## Search over biaxial strain in the (001) plane for a target density in ZnHg3Te4 (P-4m2)

Goal: find the biaxial strain in the (001) plane at which the density of ZnHg3Te4 (P-4m2) reaches 7.57 g/cm³, within 0.01 g/cm³. We run Stillinger-Weber calculations in LAMMPS 22 Jul 2025. The only settings we can calculate are -1.2, 0, +1.2 and +2.4 %.

The run at -1.2 % gives 7.65 g/cm³.

The current value is too high. Because stretching a crystal usually lowers its density, the search continues with +1.2 % and gets 7.50 g/cm³.

From the last two runs a straight line gives roughly +0.1 %. We take 0 % as the nearest setting. Result: 7.57 g/cm³.

That is within the tolerance. The search takes three runs in total.

Below, every run from this note appears in the order of execution.

```
strain (%)  density (g/cm³)
-1.2                   7.65
1.2                    7.50
0                      7.57
```